We determine the biaxial strain in the (111) plane at which the static permittivity of Li3ClO (Pm-3m) reaches 17.4, within 0.1, using PBEsol calculations in VASP 6.6.1. Calculations are available only at 0, +0.75, +1.5 and +2.25 %.

We begin at +0.75 %, which gives 15.8.
With the value too low and only one point available, the direction is unclear. A second run at +1.5 % gives 16.5.
A straight line through the two most recent points meets the target near +2.46 %. The run at +2.25 %, the nearest possible setting, yields 17.4.
The result meets the target of 17.4 within the tolerance, ending the search after three runs.

The following table summarizes all runs in the order in which they were carried out.

| strain (%) | static relative permittivity |
|---|---|
| 0.75 | 15.8 |
| 1.5 | 16.5 |
| 2.25 | 17.4 |